## Finding the pressure at which Hf2GeSnO8 (Cmm2) reaches a target minimum direct gap

Question: at which pressure does the minimum direct gap of Hf2GeSnO8 (Cmm2) reach 2.358 eV, within 0.020 eV? Calculations with PBE in GPAW answer it. Runs are possible only at 0, 2, 4, 6 and 8 GPa.

We start at 0 GPa and get 2.287 eV. The opening run takes an extreme setting. Its value comes out too low, so only the settings on one side stay in play. Next is 4 GPa, which gives 2.451 eV. The last two runs, joined by a straight line, point to about 1.7 GPa. The next run, at 2 GPa, the nearest available setting, gives 2.371 eV. The result is close enough to the target of 2.358 eV. The search stops here.